Aim: find the strain along [001] under uniaxial stress at which SrHfZn2 (P4/mmm) has a volume per atom of 22.48 Å³ (tolerance 0.01 Å³). Method: PBE, run in VASP 6.6.1. Calculations are limited to the settings -2, -1, 0, +1 and +2 %.

Run 1, at 0 %, gives 22.54 Å³.

−2 % next, because the value is too high and stretching a crystal usually gives it more volume. Result: 22.42 Å³.

Drawing a straight line through the last two points puts the target near −1.0 %. The closest setting on offer is −1 %. Result: 22.48 Å³.

This is close enough to 22.48 Å³, so the search ends here, after three runs.

The runs, tabulated in the order they were performed:

| strain (%) | volume per atom (Å³) |
|---|---|
| 0 | 22.54 |
| −2 | 22.42 |
| −1 | 22.48 |